### Selection of a crystal from crystals that contain niobium by its density of states near the Fermi level

The aim is to find which of 8 crystals that contain niobium has a density of states near the Fermi level of 0.420 states/eV per atom within 0.030 states/eV per atom. Calculations with r2SCAN in GPAW treat the candidates one after the other. A preceding relaxation with r2SCAN+D3(BJ) provides the crystal structures used here. For every candidate, the mean atomic mass is already known and appears in the table below.

| candidate | mean atomic mass (u) |
|---|---|
| ScNbTe2Se2 (P-6m2) | 92 |
| NbMoS4 (P-6m2) | 53 |
| TaNbTe2Se2 (P3m1) | 114 |
| NbWS4 (Cm) | 67 |
| NbAlTe2Se2 (P-6m2) | 89 |
| YNbTe2Se2 (P-6m2) | 99 |
| NbGaTe2Se2 (P-6m2) | 96 |
| NbTlTe2Se2 (P-6m2) | 118 |

Earlier results for crystals that contain niobium show that those with a higher mean atomic mass mostly have a higher density of states near the Fermi level, and this guides the choice of candidates.

The first candidate is TaNbTe2Se2, whose density of states near the Fermi level comes out at 0.890 states/eV per atom.

The value exceeds the target. We therefore choose NbWS4, whose mean atomic mass is lower at 67 u, and obtain 0.406 states/eV per atom.

This crystal fulfils the criterion, which concludes the search.